# Finding the biaxial strain in the (100) plane that gives Si3GeO8 (C2/m) the wanted in-plane stress

The question addressed here is at which biaxial strain in the (100) plane the in-plane stress of Si3GeO8 (C2/m) reaches 2.981 GPa, within 0.500 GPa, and calculations with VASP 6.6.1 at the PBEsol level are used to answer it. Because runs can be performed only at -1, -0.5, +0.5 and +1 %, the discussion that follows is confined to these settings.

A calculation at -0.5 % provides the starting value of -2.557 GPa.

The result so far was too low, and since more stretching needs more tensile stress, the next run used +0.5 %, which gave 2.659 GPa.

Since 2.659 GPa, obtained at +0.5 %, meets the target of 2.981 GPa, the search concludes after two runs.